## Biaxial strain in the (0001) plane as a means of setting the mean nearest-neighbour distance of W4MoN5 (P-6m2)

This section determines the biaxial strain in the (0001) plane at which W4MoN5 (P-6m2) attains a mean nearest-neighbour distance of 2.192 Å, within 0.001 Å, using LAK calculations carried out in VASP. Calculations are available at -2, -1, 0, +1 and +2 % and at no other settings.

A first calculation is made at +2 % and returns 2.198 Å.

It is known that stretching a crystal usually moves its atoms apart. Given a value that is too high, the search turns to +1 %, where the result is 2.192 Å. Since this falls within the tolerance, the search is complete.